**Log: screening crystals of space group I-42m by formation energy**

I want to find which of 10 crystals of space group I-42m has a formation energy of -0.71 eV/atom, within 0.02 eV/atom. I calculate the formation energy for one candidate at a time with OFR2 in VASP 6.6.1.

Known beforehand for all candidates: the mean atomic mass, as follows.

```
candidate   mean atomic mass (u)
InCd2AgSe4                    95
Ag2HgSiTe4                   119
GaCd2AgSe4                    90
CdAu2SiTe4                   131
CdAu2GeTe4                   136
AlCd2AgSe4                    84
CdAu2SnTe4                   142
TlCd2AgSe4                   107
Cu2HgSiTe4                   108
MgCd2HgSe4                    96
```

For crystals of space group I-42m, earlier results suggest that when the mean atomic mass is higher, the formation energy is mostly higher as well. That guides my next pick.

For CdAu2SnTe4, the first candidate, the result is -0.16 eV/atom. The result is above the target, so I picked MgCd2HgSe4, with a lower mean atomic mass of 96 u. Result: -0.71 eV/atom. That matches -0.71 eV/atom within tolerance, so I have my crystal.